For CdTe (wurtzite), we look for the thickness of a film with (10-10) faces that gives an electron affinity of 3.93 eV (within 0.03 eV). Calculations with PBE in GPAW 26.7.0 will tell us. We can only run the calculation at a fixed set of settings. These are 4, 8.1, 12.1 and 16.1 Å.

The first run is at 16.1 Å. It gives 4.20 eV. The first run sat at the edge of the available settings. Its result was too high, so every remaining candidate lies on one side. We try 8.1 Å and get 3.94 eV. That meets the tolerance. No further runs are needed.